Which of 12 crystals of space group P1 has an effective hole mass of 2.30 mₑ, within 0.10 mₑ? To find out, we calculate the effective hole mass of one candidate after another with PBE in VASP.

The table below gives the minimum direct gap of the candidates, as obtained in earlier calculations.

| candidate | minimum direct gap (eV) |
|---|---|
| Al5GaSb2As4 | 0.8 |
| Mg4Zr2SiSnN8 | 2.6 |
| Li3TaTe4O12 | 3.2 |
| Mg2Zn2TeSeS2 | 1.4 |
| SiGe3N4O2 | 3.1 |
| Li3VTe4O12 | 2.0 |
| Si2GePbN4O2 | 1.6 |
| HfTiSi2N4O2 | 2.5 |
| Al7Sb3As3P | 1.5 |
| Li2In2SiGe3O12 | 2.9 |
| Al3GaIn2P2N4 | 1.4 |
| Mg4ZrSi2SnN8 | 2.7 |

Since earlier results for crystals of space group P1 show that a larger minimum direct gap mostly goes with a larger effective hole mass, the minimum direct gap serves as a guide in this search.

A first calculation, for Al3GaIn2P2N4, yields 0.69 mₑ.

This is too low, so a crystal with a larger minimum direct gap is next: Mg4Zr2SiSnN8, whose minimum direct gap is 2.6 eV. It gives 2.26 mₑ.

This crystal therefore meets the requirement, which completes the search.